**Searching among crystals of space group Cmc2_1 for a crystal with a chosen band gap**

Among 13 crystals of space group Cmc2_1, one with a band gap of 1.302 eV within 0.070 eV is sought. The calculations use rev-vdW-DF2 in VASP, one candidate at a time.

Listed here is formation energy for the candidates, as found in earlier calculations.

| candidate | formation energy (eV/atom) |
|---|---|
| SnTe | -0.279 |
| GeO | -1.163 |
| H2O | -1.059 |
| AsS | 0.017 |
| GaCuO2 | -1.179 |
| Sn2SbS2Br3 | -0.714 |
| SnPbO2 | -1.294 |
| SnO | -1.333 |
| ZnGeO2 | -1.320 |
| Ge4Se3S | -0.282 |
| GeSnO2 | -1.261 |
| In2Te5 | -0.194 |
| HfGeTe4 | -0.457 |

Guiding the choice is a rule from earlier results for crystals of space group Cmc2_1: as formation energy rises, band gap mostly falls. For the first candidate, GaCuO2, the band gap comes out at 0.000 eV. Too low. Next is SnO, whose formation energy of -1.333 eV/atom is lower, with a result of 1.328 eV. With this result the crystal that was looked for has been found.